Target: minimum direct gap of SiS2 (P4_2/nmc) equal to 2.069 eV, within 0.020 eV. The number of layers needed is found from RPBE+D3 calculations in PySCF 2.15.1. Prior to these calculations, all structures had been relaxed with r2SCAN+D3(BJ). The available settings are limited to 1, 2, 3 and 4 layers.

Starting at 4 layers, a value of 2.018 eV is found. The first run was made at an end of the available range and gave a value that was too low, so only settings on one side remain. 2 layers was run next and gave 2.113 eV. The target lies between the results at 2 layers and 4 layers, so 3 layers is taken next. It gives 2.059 eV. The value is within the tolerance, and the search was stopped here, after three runs.

All runs described above are listed below in the order in which they were carried out.

| layers | minimum direct gap (eV) |
|---|---|
| 4 | 2.018 |
| 2 | 2.113 |
| 3 | 2.059 |